The question is at which biaxial strain in the (001) plane the volume per atom of CsSrBr3 (Pnma) reaches 42.774 Å³, within 0.050 Å³. We answer it with PBE calculations in VASP. Only the settings 0, +1, +2 and +3 % can be used here, so any value in between has to be judged from these runs.

At 0 %, the result is 42.390 Å³. The current value is too low, and stretching a crystal usually gives it more volume. This points to +1 % as the next setting. The run gives 42.741 Å³. That result is close enough to the target, and the search ends.